This part looks for a crystal among 13 crystals of space group I4/mmm whose volume per atom is 26.5 Å³, with a tolerance of 0.5 Å³. Candidates are calculated one after the other with vdW-DF-cx, using VASP 6.6.1.

The table below lists the known mean atomic mass for each of the candidates.

| candidate | mean atomic mass (u) |
|---|---|
| Cu3Si | 55 |
| BaPt2B2 | 110 |
| Al2NiRu | 53 |
| BaIr2B2 | 109 |
| BaMn2Sn2 | 97 |
| Cu3Ge | 66 |
| BaMn2Pb2 | 132 |
| BaMn2In2 | 95 |
| Sc2InN3 | 41 |
| ScCu3 | 59 |
| LaPd2P2 | 83 |
| LaPd2As2 | 100 |
| Cu3Sn | 77 |

The choice of candidates was guided by a trend seen in earlier results for crystals of space group I4/mmm: those with a higher mean atomic mass mostly have a larger volume per atom.

LaPd2P2 is calculated first, with a result of 17.3 Å³. This is too low, so the next candidate has a higher mean atomic mass: BaPt2B2, with 110 u. It gives 17.2 Å³. The result for BaPt2B2 does not follow the rule of thumb and lies further from the target. This means that other things besides the mean atomic mass play a part, and the search goes on. Since the result is below the target, a crystal with a higher mean atomic mass is chosen next. This is BaMn2Pb2, whose mean atomic mass is 132 u, and it gives 26.2 Å³. This result is close enough to the target of 26.5 Å³, so the search ends with this crystal after three runs.